**Ir (fcc): finding the biaxial strain in the (001) plane that gives a chosen Fermi velocity**

We seek the biaxial strain in the (001) plane at which the Fermi velocity of Ir (fcc) comes to 8.17 ×10⁵ m/s, within 0.04 ×10⁵ m/s. Each run is a calculation with WC in FLEUR. Before these calculations, the structures were relaxed with PBEsol. The settings open to calculation are -1.5, 0, +1.5 and +3 %.

The first run, at 0 %, gives 8.02 ×10⁵ m/s. The value falls short of the target. To learn the direction, we try +1.5 %, which gives 7.77 ×10⁵ m/s. By a linear estimate, the target lies at about -0.9 %. The closest setting we can use is -1.5 %, which gives 8.19 ×10⁵ m/s. This value is close enough to the target of 8.17 ×10⁵ m/s. No further run is needed.